## Determination of the pressure that yields a target effective electron mass in LaSc2BiO6 (P3m1)

We determine the pressure at which the effective electron mass of LaSc2BiO6 (P3m1) reaches 0.632 mₑ to within 0.006 mₑ, using PBE calculations performed with CP2K. The available runs are restricted to settings of 0, 2.5, 5 and 7.5 GPa.

A first calculation is made at 0 GPa, giving 0.597 mₑ. A result that is too low at the outermost setting leaves only one direction open. The subsequent run therefore used 2.5 GPa, for which the value was 0.634 mₑ. With this result inside the tolerance, the search is complete after two runs in total. From the interpolated results, exactly 0.632 mₑ corresponds to a setting of about 2.36 GPa.